For Co2NiGe6 (P-3m1), the density depends on pressure. The aim is a value of 8.166 g/cm³, within 0.030 g/cm³. The calculations are done with LDA in CP2K. The settings at which a calculation may be performed are restricted to 0, 3, 6, 9 and 12 GPa.

At 0 GPa, the first run yields 7.915 g/cm³. So far the result was too low. It is known that pressure raises the density. That pointed to 6 GPa as the next setting. The run gave 8.236 g/cm³. One result is above the target, the other below. They come from 0 GPa and 6 GPa. The next run is at 3 GPa, and it yields 8.081 g/cm³. Between 3 GPa and 6 GPa there is no other setting. The target, 8.166 g/cm³, falls between their results. Neither is close enough. The best result is 8.236 g/cm³, from 6 GPa. Interpolating linearly gives an estimate of about 4.6 GPa.